**The biaxial strain in the (0001) plane that gives AlAg (WC type) a chosen in-plane stress**

This entry records a search for the biaxial strain in the (0001) plane at which AlAg (WC type) attains an in-plane stress of -3.2 GPa to within 0.3 GPa, using PBEsol in GPAW. For this question the available runs cover -2, -1, +1 and +2 % only.

Starting at +1 %, the calculation gives 1.3 GPa. So far the result is too high. It is known that more stretching needs more tensile stress, so -1 % is the natural next step, and it gives -1.9 GPa. By a linear estimate from the last two runs, the target should lie near -1.8 %. Using the closest available setting, -2 %, gives -3.3 GPa. At -2 % the calculation gives -3.3 GPa, which is close enough to -3.2 GPa. In all, three runs were needed.